### Screening films that contain germanium for a target value of the work function

Among 12 films that contain germanium, one is sought whose work function equals 4.589 eV within 0.060 eV. The candidates are calculated one after the other with PBEsol in GPAW 26.7.0. Earlier calculations give the following values of mean nearest-neighbour distance for the candidates.

```
candidate         crystal structure                    film  mean nearest-neighbour distance (Å)
NbGe2(0001)                  P6_222                   4.5 Å                                 2.61
Pd2SiGe(100)                   P2_1                   4.9 Å                                 2.46
TiTaSi2Ge2(100)                  C2                   4.3 Å                                 2.55
CaMn2Ge2(100)                I4/mmm                   5.9 Å                                 2.52
TaGe2Sb(11-20)                  R3m                   5.5 Å                                 2.64
LuTi2Ge2Sb(100)                   –  7 Å, Lu at the surface                                 2.66
SiGeC(11-20)                   P3m1                   5.0 Å                                 1.96
CoNiSiGe(001)                P2_1/m                  11.7 Å                                 2.29
Ba6SiGe3Sb2(010)                  –  8 Å, Sb at the surface                                 3.00
TiTa2Si3Ge3(001)                 C2                   6.7 Å                                 2.60
MoGe2(001)                     Pnma                  12.8 Å                                 2.57
WSiGe(100)                   P4/nmm                   8.1 Å                                 2.57
```

Among films that contain germanium, the work function has in earlier results mostly fallen as the mean nearest-neighbour distance rises, and the search is guided accordingly.

The first crystal calculated is CaMn2Ge2(100), with a result of 3.841 eV.

Since the value is too low, a candidate with a smaller mean nearest-neighbour distance is chosen, namely CoNiSiGe(001) (2.29 Å). The calculation gives 4.549 eV.

The result matches the target of 4.589 eV within the tolerance, so this crystal is the one looked for, found after two runs.